**Adjusting pressure to reach a chosen lattice parameter c in GePbC2 (P3m1)**

The lattice parameter c of GePbC2 (P3m1) should come to 25.7845 Å (tolerance 0.0200 Å). The pressure is varied, and each setting is calculated with LDA in SIESTA 5.4.2. The available settings are 0, 1, 2 and 4 GPa, and no others can be run.

At 0 GPa the result is 25.9052 Å. So far the value is too high. Known from physics: pressure usually shortens the lattice parameters. Next run uses 1 GPa and gives 25.7735 Å. Target reached, and the search ends after two runs.